We want to find the biaxial strain in the (100) plane at which Nb2O5 (C2/m) has an effective electron mass of 0.58 mₑ, within 0.01 mₑ. The runs are done with HSE06 in the unnamed plane-wave code. Keep in mind that calculations are available only at -1.5, -0.75, 0, +0.75 and +1.5 %, so the answer has to be one of these settings.

We start at +1.5 % and obtain 0.74 mₑ. Result of the first run, at an extreme setting: too high. Settings on one side are therefore excluded, and +0.75 % is run next. It gives 0.70 mₑ. Fitting a straight line to the last two results suggests -1.50 %. Rounding to the nearest available setting, we run -1.5 % and get 0.58 mₑ. This meets the target of 0.58 mₑ within the tolerance, so no further runs are needed.